**Finding a crystal with a chosen formation energy among crystals of three elements**

The formation energy of 11 crystals of three elements is to be calculated with PBE in SIESTA 5.4.2, one candidate at a time, until one meets -0.5397 eV/atom within 0.0400 eV/atom.

The following table collects the mean atomic mass, which is known in advance for all candidates.

| candidate | mean atomic mass (u) |
|---|---|
| Co5CuSn2 (Pmm2) | 74.5 |
| AlNi2As (Pmn2_1) | 54.8 |
| Fe2CoNi (P4/mmm) | 57.3 |
| Al7As6P (Imm2) | 47.8 |
| VMo2N3 (P-6m2) | 47.5 |
| GeSn3Te4 (Pm-3m) | 117.4 |
| FeReB8 (C2/m) | 32.9 |
| GaInP2 (P-4m2) | 61.6 |
| Na3InO2 (Pmmm) | 36.0 |
| Sc6AlN7 (Immm) | 28.2 |
| CaNi2Si2 (I4/mmm) | 42.7 |

For crystals of three elements, earlier results indicate that the formation energy is mostly higher where the mean atomic mass is higher, and the search made use of this.

For the first candidate, GeSn3Te4, the calculation gives -0.2355 eV/atom. This is too high, so a crystal with a lower mean atomic mass comes next: Co5CuSn2, whose mean atomic mass is 74.5 u. It gives 0.1728 eV/atom. The result for Co5CuSn2 runs against the rule of thumb and away from the target, indicating that the mean atomic mass does not fully determine it. The search proceeds. Since the result lies above the target, we turn to a crystal with a lower mean atomic mass, namely VMo2N3 (47.5 u), which yields -0.8288 eV/atom. From the last two results, a linear estimate suggests a mean atomic mass of about 55.3 u. Among the remaining crystals, AlNi2As (54.8 u) lies nearest and gives -0.3661 eV/atom. The straight line through the last two points reaches the target at a mean atomic mass near 52.1 u, and Al7As6P, whose mean atomic mass of 47.8 u is closest among those left, yields -0.5266 eV/atom. This is the crystal that was sought, and the search ends here.